# Pressure and the Young's modulus of ZrSiO4 (I4_1/amd)

The target was a Young's modulus of 289.0 GPa, within 2.0 GPa, for ZrSiO4 (I4_1/amd), to be reached by choosing the pressure. The calculations were done with PBEsol in VASP. Runs were possible only at 0, 5, 10 and 20 GPa.

The search began at 0 GPa, which gave 264.3 GPa. Because the first run had already used an extreme setting and its value was too low, the search could only move in one direction. The next run used 10 GPa, which gave 288.6 GPa. The result matched the target of 289.0 GPa within the tolerance, and no further runs were made.